# Screening of crystals of two elements for entropy at 298 K

The aim is to find, among 10 crystals of two elements, one with an entropy at 298 K of 30.4 J/(K·mol of atoms) to within 0.3 J/(K·mol of atoms). Candidates are calculated one after another using PBEsol in VASP.

For each candidate, the mean nearest-neighbour distance is known from earlier calculations and is given here.

```
candidate  structure  mean nearest-neighbour distance (Å)
CdS           P6_3mc                                 2.53
LiAg       CsCl type                                 2.69
AuPd          P4/mmm                                 2.81
NbAs         WC type                                 2.62
HfS2           Fd-3m                                 2.53
TiMo            Cmmm                                 2.64
YGa             Cmcm                                 2.80
Ti2Fe         I4/mcm                                 2.48
Al3Pt5          Cmmm                                 2.60
YGa2          P6/mmm                                 2.65
```

Previous results show a trend within crystals of two elements: a larger mean nearest-neighbour distance mostly goes with a higher entropy at 298 K. The search uses this to choose.

First in line is YGa2. Its calculated entropy at 298 K is 37.3 J/(K·mol of atoms). Too high a result leads to CdS, a candidate with a smaller mean nearest-neighbour distance (2.53 Å). The calculation gives 36.4 J/(K·mol of atoms). Since the result exceeds the target, the next candidate is Ti2Fe, with a smaller mean nearest-neighbour distance of 2.48 Å. Its result is 30.5 J/(K·mol of atoms). With a result of 30.5 J/(K·mol of atoms), Ti2Fe meets the target of 30.4 J/(K·mol of atoms), and the search ends after three runs.